This part of the work searches over pressure for AuPd5Sn2 (Amm2) until its density matches 13.237 g/cm³ to within 0.040 g/cm³, using PBEsol calculations in VASP 6.6.1. Only 0, 4, 8 and 12 GPa are open to us as settings for the runs.

At 0 GPa, the starting point, the result is 12.486 g/cm³. So far the result is too low. Since pressure raises the density, we moved to 8 GPa next, and that gave 13.011 g/cm³. The linear estimate from the two most recent runs is about 11.4 GPa, so we went to the nearest available setting, 12 GPa. That gives 13.245 g/cm³. That result falls inside the tolerance, which completes the search.